## Choice of biaxial strain in the (0001) plane for a required minimum direct gap in ZnSiN2 (R3m)

This memo tracks a search on ZnSiN2 (R3m). The biaxial strain in the (0001) plane is varied until the minimum direct gap is 0.59 eV within 0.01 eV. All runs use vdW-DF in SIESTA 5.4.2. We can run at -1.5, -0.75, 0, +0.75 and +1.5 % and at no other setting.

We begin at 0 % and get 0.66 eV. Above target. We try -0.75 % to learn which way to move. It gives 0.73 eV. The last two points, joined by a straight line, hit the target near +0.75 %. Next run: +0.75 %. Result: 0.59 eV. The target was 0.59 eV. This result is within the tolerance, so the search stops.